Searching crystals of three elements for a given Fermi velocity

The target is a Fermi velocity of 2.7 ×10⁵ m/s, with a tolerance of 0.1 ×10⁵ m/s, among 11 crystals of three elements. Each candidate is calculated separately with PBEsol in GPAW. Before these calculations, the structures had been relaxed with rev-vdW-DF2.

The mean atomic mass is already known for every candidate and is listed below.

```
candidate  structure  mean atomic mass (u)
Mn2AsBr          R3m                  66.2
B2TeC            R3m                  40.3
Mn2PBr          P3m1                  55.2
BaSiN2         P-6m2                  48.4
SiPbN2         P-6m2                  65.8
ZnCuO2          P4mm                  40.2
Mn2BiBr          R3m                  99.7
Mn2SbBr          R3m                  77.9
SrSiN2         P-6m2                  35.9
Mn2PBr           R3m                  55.2
CaSiN2         P-6m2                  24.0
```

Among crystals of three elements, a higher mean atomic mass has mostly gone with a lower Fermi velocity in earlier results, so the next candidate is chosen accordingly. The first candidate is B2TeC, with a Fermi velocity of 8.5 ×10⁵ m/s. The result is above the target, so I moved to a crystal with a higher mean atomic mass, namely Mn2BiBr at 99.7 u. It gives 2.6 ×10⁵ m/s. The value is acceptably close to 2.7 ×10⁵ m/s, which makes this crystal the answer.